# The biaxial strain in the (0001) plane that gives AuBSe2 (P3m1) a chosen mean nearest-neighbour distance

For AuBSe2 (P3m1), the mean nearest-neighbour distance depends on biaxial strain in the (0001) plane. The aim is a value of 2.214 Å, within 0.003 Å. The calculations are done with PBE+D3(BJ) in GPAW 26.7.0. The settings at which a calculation may be performed are restricted to -4.5, -3, -1.5 and 0 %.

The first run is at 0 %. It gives 2.266 Å. So far the result was too high. It is known that stretching a crystal usually moves its atoms apart. That pointed to −3 % as the next setting. The run gave 2.231 Å. Draw a straight line through the last two results. It meets the target near −4.5 %. The closest setting is −4.5 %, which gives 2.213 Å. The target is met within the tolerance. That ends the search after three runs.